### Adjusting thickness of a film with (110) faces to set the electron affinity of InAgSe2 (I-42d)

Objective: find the thickness of a film with (110) faces at which the electron affinity of InAgSe2 (I-42d) reaches 4.741 eV within 0.020 eV. Each run is a PBEsol+D3(BJ)-ATM calculation in the unnamed plane-wave code. Runs are available only at the following settings: 6.4, 8.6, 10.7 and 12.9 Å.

The initial calculation at 8.6 Å yields 4.508 eV.

This is below the target. One run does not show in which direction to move, so a second run is made at 12.9 Å. It gives 4.741 eV. The search is terminated: the tolerance is satisfied after two runs.